## The mean nearest-neighbour distance of crystals of space group C2/m and the choice of a suitable crystal

From 12 crystals of space group C2/m, a crystal is to be identified whose mean nearest-neighbour distance is 2.252 Å, within 0.020 Å. The mean nearest-neighbour distance is obtained one candidate at a time from PET-OMat-S+D3(BJ) calculations in UPET.

For each candidate, the already known mean atomic mass is listed below.

```
candidate     mean atomic mass (u)
Bi2Sb4Te7Se2                130.41
CaCdBr4                      78.68
NbBiCl8                      58.55
NbBiBr8                      94.11
ZrHfN2Cl2                    61.44
ZnPTe3                       95.83
Sb2TeSe2                    105.81
Li2P3                        21.36
ZrHfO4                       55.62
InSbS                        89.55
Sb2As2Te3S3                  87.23
NbBiI8                      131.71
```

Earlier results for crystals of space group C2/m show that those with a higher mean atomic mass mostly have a larger mean nearest-neighbour distance. This guides the choice of candidates.

1. For NbBiBr8, the first candidate, the calculation gives 2.612 Å.
2. Since the value is too high, a candidate with a lower mean atomic mass is chosen, namely NbBiCl8 (58.55 u). The calculation gives 2.443 Å.
3. As the value exceeds the target, the next candidate should have a lower mean atomic mass. This is Li2P3, at 21.36 u, which gives 2.260 Å.

The result matches the target of 2.252 Å within the tolerance, so this crystal is the one looked for, found after three runs.